Goal: a mean nearest-neighbour distance of 2.540 Å (within 0.001 Å) for AlIn2SbP2 (Imm2), reached by changing the biaxial strain in the (100) plane. Calculations were done with PBEsol in the unnamed plane-wave code. Only the settings -0.75, 0, +0.75 and +1.5 % were available for the runs.

A first run was made at -0.75 % and gave 2.520 Å. Because stretching a crystal usually moves its atoms apart and the last result was too low, the next setting followed directly: +0.75 %. Its run gave 2.533 Å. A linear estimate from the last two runs gave about +1.56 %. At +1.5 %, the nearest available setting, the result was 2.540 Å. The run at +1.5 % gave 2.540 Å, which met the target of 2.540 Å. The search took three runs.